I wanted to know at which share of Se replaced by S the ionisation energy of ZrHfSe4 (single layer) would come to 5.5 eV, within 0.1 eV. This was worked out with PBEsol calculations in GPAW. Calculations could be done only for the settings 0, 37.5, 62.5, 75 and 100 %, and no values between or beyond these were available.

I started at 75 %, which gave 6.0 eV.

The value was above the target. Since one run could not show the direction, a second run was made at 100 %, which gave 6.3 eV.

The last two runs, joined by a straight line, pointed to about 33 %. Since the nearest available setting was 37.5 %, the run was made there. It gave 5.7 eV.

From a straight line through the two most recent runs, the target lay at about 17 %. The next run was made at 0 %, the nearest available setting, and gave 5.5 eV.

As this was close enough to 5.5 eV, the search was finished.